Our task is to find the biaxial strain in the (001) plane that brings the band gap of ZnSnP2 (I-42d) to 0.813 eV, within 0.001 eV. Each trial is a calculation with PBEsol, run in VASP. The choice is restricted. Runs are possible at -1, 0, +1 and +2 %, and not at values in between.

The search begins at +1 %, and this run gives 0.714 eV. This falls short of the target. A single run cannot tell us which way to move, so we add a run at 0 %. It gives 0.811 eV.

Still short of the target, we push on in the same direction. At -1 % the value is 0.814 eV. The result lies within the tolerance, so no further runs are needed. If we interpolate between the runs, 0.813 eV is reached exactly at roughly -0.67 %.